### Tuning the extinction coefficient at 193 nm of TiSe5 (Cmcm) by varying the biaxial strain in the (010) plane

At which biaxial strain in the (010) plane does the extinction coefficient at 193 nm of TiSe5 (Cmcm) come to 1.54, within 0.01? This is found out here by a series of calculations with r2SCAN+D3(BJ), carried out in VASP. Calculations can be run only at the following settings: -1.2, 0, +1.2 and +2.4 %.

A value of 1.48 is found in the first run, which is made at 0 %. Here the result lies too low. To find out which way to go, a second run is needed, and it is made at +1.2 %. A value of 1.45 is obtained. The result is further from the target than before, which shows that the wrong direction was chosen. A run at -1.2 %, on the other side, gives 1.54. The difference from the target, 1.54, is now within the tolerance, so the search can be ended.